So here's the problem: for CaTi2PbO6 (P4/mmm), what pressure gives a lattice parameter a of 3.910 Å, to within 0.002 Å? We'll work it out with PBE calculations in VASP. Runs exist for 0, 1.5, 3 and 4.5 GPa. Those are the only settings we can pick from.

At 1.5 GPa, the first calculation comes out at 3.914 Å. The value so far is too high. We know that pressure usually shortens the lattice parameters, so the next setting should lie on the side that corrects this. That points to 4.5 GPa, which gives 3.893 Å.

Somewhere between 1.5 GPa and 4.5 GPa the target must be reached, so we try 3 GPa next and get 3.903 Å. The search stops with no setting found. The two neighbours 1.5 GPa and 3 GPa bracket the target, 3.910 Å, but both results are outside the tolerance. We report 1.5 GPa as the closest, at 3.914 Å, and note that a straight line between the two results reaches the target at about 2.0 GPa.